### Adjusting strain along [1-100] under uniaxial stress to reach a target volume per atom in BN (P6_3/mmc)

The question is at which strain along [1-100] under uniaxial stress the volume per atom of BN (P6_3/mmc) reaches 8.782 Å³, within 0.010 Å³. We answer it with LDA calculations in Quantum ESPRESSO. For this question, the choice is limited to -1, 0, +1 and +2 %, since those are the only settings at which runs are possible.

The first run, at 0 %, gives 8.710 Å³.

At this point the result is too low. It is known that stretching a crystal usually gives it more volume. Following that, the next run uses +1 %, and the value there is 8.781 Å³.

That result is close enough to the target, and the search ends.